# Finding the pressure that gives MgTi2NiO6 (R3) the volume per atom we want

At what pressure does the volume per atom of MgTi2NiO6 (R3) reach 10.038 Å³, to within 0.020 Å³? In this example we answer that question with PET-OMat-S calculations in UPET. Only the following settings are available for the runs: 0, 2.5, 5 and 7.5 GPa.

Starting at 0 GPa, we obtain 10.464 Å³.

At the moment the value is too high. It helps to recall that pressure lowers the volume per atom. Following this, we choose 5 GPa, and the result is 10.169 Å³.

The last two runs define a straight line, which crosses the target near 7.2 GPa. The closest setting on offer is 7.5 GPa. It gives 10.037 Å³.

The result is close enough to the target value of 10.038 Å³, so no further runs are needed.